Which thickness of a film with (010) faces gives Zn4SeS3 (Cm) the wanted electron affinity

We searched for the thickness of a film with (010) faces that gave Zn4SeS3 (Cm) an electron affinity of 3.344 eV, within 0.020 eV. The calculations used PBE in Quantum ESPRESSO 7.5. Runs were possible only at 3.9, 5.9, 7.8 and 9.8 Å.

We started at 9.8 Å. The result was 3.785 eV. The first run sat at the edge of the available settings, and its value came out too high. That left one side to search. 7.8 Å came next and gave 3.729 eV. The direction was right and the step too short. So we tried 3.9 Å, further on. The value was 3.342 eV. This was within the tolerance. The search stopped.